Using PBE in SIESTA, calculate the surface energy of 13 films with (10-10) faces one by one until one comes to 0.71 J/m² within 0.07 J/m².

Mean nearest-neighbour distance for each candidate, from earlier calculations:

```
candidate       crystal structure    film  mean nearest-neighbour distance (Å)
PbSnS2(10-10)                R-3m   7.3 Å                                2.722
LiAuSn(10-10)            P6_3/mmc   8.2 Å                                2.838
InCuO2(10-10)                R-3m   5.7 Å                                1.895
NiRu(10-10)                  R-3m   4.5 Å                                2.467
ZnO(10-10)               wurtzite  14.2 Å                                1.957
GaN(10-10)               wurtzite   8.4 Å                                1.904
YF3(10-10)                  P-3m1   6.8 Å                                2.219
AuSn(10-10)             NiAs type  11.5 Å                                2.850
ZnAl2(10-10)            CdI2 type   7.3 Å                                2.689
ZrN(10-10)              NiAs type   5.5 Å                                2.210
AlP(10-10)               wurtzite  16.8 Å                                2.366
MgTe(10-10)              wurtzite  11.9 Å                                2.786
Na2MgSn(10-10)           P6_3/mmc  13.0 Å                                3.063
```

In earlier results for films with (10-10) faces, a lower surface energy was mostly found together with a larger mean nearest-neighbour distance. This steers the choice.

1. Started with ZnO(10-10). Its surface energy comes out at 1.09 J/m².
2. That is above the target. Moved to a larger mean nearest-neighbour distance with ZrN(10-10), at 2.210 Å. Result: 2.11 J/m².
3. Against the rule of thumb, ZrN(10-10) ends up further from the target. Evidently the mean nearest-neighbour distance alone does not decide it. Continuing the search. Since the last result is too high, tried Na2MgSn(10-10) (a larger mean nearest-neighbour distance, 3.063 Å) and got 0.74 J/m².

Match found: this is the crystal that was looked for. Search closed.